Question: which of 14 crystals that contain aluminium has a band gap of 2.56 eV, within 0.20 eV? The band gap is calculated with HSE06 in VASP 6.6.1, one candidate at a time. Structures: relaxed with PBEsol prior to the calculations reported here. Each candidate is listed with its mean atomic mass, which is already known.

| candidate | mean atomic mass (u) |
|---|---|
| Al4CoPtRu2 (P4/mmm) | 70.5 |
| Al4GaIn3O12 (R3) | 35.7 |
| AlS (Pnnm) | 29.5 |
| Al3AsP2 (P3m1) | 36.3 |
| GaAlN2 (R3m) | 31.2 |
| Al2GaInN4 (R3m) | 36.8 |
| Al4SbAs3 (Cm) | 56.8 |
| KAl2TlH8 (Cmmm) | 25.5 |
| Al3As2P (Imm2) | 43.6 |
| Al3B2As3P2 (Imm2) | 38.9 |
| ScAl3N4 (Pm-3m) | 22.7 |
| AlInO2 (P6_3/mmc) | 43.4 |
| Sc2AlInN4 (R-3m) | 36.0 |
| Al2BN3 (Immm) | 17.8 |

Earlier results for crystals that contain aluminium show that those with a higher mean atomic mass mostly have a smaller band gap. This guides the choice of candidates.

First, Al3As2P is calculated, giving 2.14 eV. This is too low, so a crystal with a lower mean atomic mass is next: Al3B2As3P2, with a mean atomic mass of 38.9 u. It gives 1.11 eV. With Al3B2As3P2 the result moved away from the target. The dependence on mean atomic mass is only approximate, and further candidates are tried. Since the result falls short of the target, the search turns to ScAl3N4, whose mean atomic mass is lower, at 22.7 u. Its result is 3.43 eV. The straight line through the two latest results reaches the target near a mean atomic mass of 28.8 u. The nearest candidate left is AlS, at 29.5 u, which gives 2.68 eV. With a deviation from 2.56 eV inside the tolerance, this crystal is the one sought.